**A crystal with a given density among crystals that contain molybdenum**

We search 10 crystals that contain molybdenum for a density of 8.4 g/cm³, allowing 0.2 g/cm³. One candidate at a time is calculated with N12 in VASP.

Each candidate comes with its mean atomic mass, which is already known:

```
candidate        mean atomic mass (u)
Nb2Mo3 (I4/mmm)                    95
Ta2Mo3 (I4/mmm)                   130
ZrWMoN3 (Imm2)                     69
TiMo3N4 (P-3m1)                    49
ZrCrMoN3 (Imm2)                    47
WMo3N4 (P-3m1)                     66
VMo3N4 (P-3m1)                     49
ZrVMoN3 (Imm2)                     47
W2Mo3 (I4/mmm)                    131
TaMo3N4 (P-3m1)                    66
```

Guide for the search: in earlier results for crystals that contain molybdenum, a higher mean atomic mass mostly came with a higher density.

1. The calculation for TaMo3N4, the first candidate, gives 11.0 g/cm³.
2. The result is too high. With a lower mean atomic mass of 47 u, ZrCrMoN3 is next and gives 7.8 g/cm³.
3. The result is too low. With a higher mean atomic mass of 49 u, TiMo3N4 is next and gives 8.4 g/cm³.

This is the crystal sought. It was found after three runs.